Finding the biaxial strain in the (100) plane that gives GeSiC2 (P-4m2) a chosen in-plane stress

Using PBEsol in VASP, I searched for the biaxial strain in the (100) plane at which GeSiC2 (P-4m2) has an in-plane stress of 10.01 GPa, within 1.00 GPa. My runs can be set up at -2, -1, +1 and +2 % and nowhere else.

The first run, at -1 %, gives -5.23 GPa. So far the value is too low. Since more stretching needs more tensile stress, I moved to +2 %, which gives 9.50 GPa. I accepted this value, since it lies within the tolerance, and made no further runs.